**Finding a crystal with a wanted density among crystals of space group P-6m2 that contain silver**

We calculate the density of 10 crystals of space group P-6m2 that contain silver with r2SCAN in VASP 6.6.1, one candidate at a time, until one comes within 0.10 g/cm³ of 8.43 g/cm³.

The table below lists the mean atomic mass of each candidate, which is already known.

\begin{tabular}{lr}
\hline
candidate & mean atomic mass (u) \\
\hline
Zn3Ag & 76.0 \\
Co6NiAg & 65.0 \\
InNi2Ag3 & 92.6 \\
VAg2PbO4 & 67.2 \\
SrAg4CS & 80.5 \\
Ag3Pd3Sn2 & 110.0 \\
Y2CuAgO4 & 51.7 \\
Ga2CuAgO4 & 46.9 \\
InCu2Ag & 87.4 \\
Ag4BC3 & 59.8 \\
\hline
\end{tabular}

In earlier results for crystals of space group P-6m2 that contain silver, the density was mostly higher where the mean atomic mass was higher. We use that to pick the next candidate.

1. We start with InNi2Ag3, which gives 9.75 g/cm³.
2. Above target. Going to a lower mean atomic mass, we calculate Zn3Ag (76.0 u) and get 8.41 g/cm³.

The result of 8.41 g/cm³ for Zn3Ag is within tolerance, and the search ends here after two runs.